Finding a crystal with a chosen density among crystals that contain ruthenium

Among 10 crystals that contain ruthenium, a crystal is sought whose density is 5.1 g/cm³, within 0.2 g/cm³. Each candidate is calculated in turn with PBEsol, using the unnamed plane-wave code. Known values of the mean atomic mass for the candidates are as follows.

\begin{tabular}{lr}
\hline
candidate & mean atomic mass (u) \\
\hline
Fe2Ni2Ru (R-3m) & 66 \\
Al3NiIrRu (P4mm) & 72 \\
Al6Cu3IrRu4 (Amm2) & 68 \\
Al3NiRu2 (P4/mmm) & 57 \\
AlRu5 (P-6m2) & 89 \\
Ca2ZrRuO6 (I4/m) & 37 \\
Al2Ru (P4/mmm) & 52 \\
AlRu2Mo3 (P4/mmm) & 86 \\
IrRu3 (P6\_3/mmc) & 124 \\
RuO2 (fluorite) & 44 \\
\hline
\end{tabular}

Among crystals that contain ruthenium, a higher mean atomic mass has in earlier results mostly gone with a higher density. The search makes use of this.

1. The calculation for AlRu2Mo3, the first candidate, gives a density of 9.9 g/cm³.
2. This is too high, so a crystal with a lower mean atomic mass is taken next: RuO2, whose mean atomic mass is 44 u. It gives 8.1 g/cm³.
3. The result exceeds the target, so the search turns to a lower mean atomic mass. With Ca2ZrRuO6, whose mean atomic mass is 37 u, the value is 5.1 g/cm³.

This matches the target of 5.1 g/cm³ within the tolerance, so the search is complete.